Crystals of three elements: search for a crystal with the required minimum direct gap

This record covers a search among 10 crystals of three elements for a minimum direct gap of 1.155 eV within 0.100 eV. The minimum direct gap of each candidate was calculated individually, using LAK in VASP. Before these calculations, all structures were relaxed with r2SCAN.

The table below gives the known mean atomic mass for every candidate.

```
candidate  structure  mean atomic mass (u)
CsLiCl2       P4/nmm                 52.69
NbVO5             Cc                 31.98
Zn3Se2S         P3m1                 64.36
Si5Ge6Pb          Cm                 65.28
NaNO2           Imm2                 17.25
B5Sb3As2        Imm2                 56.92
HfGeO4          Pmmn                 52.52
BeSiAs2        I-42d                 46.74
ZrGeO4        I4_1/a                 37.98
CdSnO3          C2/m                 55.82
```

For crystals of three elements, earlier results indicated that the minimum direct gap was mostly smaller where the mean atomic mass was higher. The search made use of this.

1. The search started with HfGeO4, which gave 2.066 eV.
2. The value was above the target. B5Sb3As2 followed, with a higher mean atomic mass of 56.92 u, and yielded 1.202 eV.

This crystal fulfilled the target, 1.155 eV, and the search ended after two runs.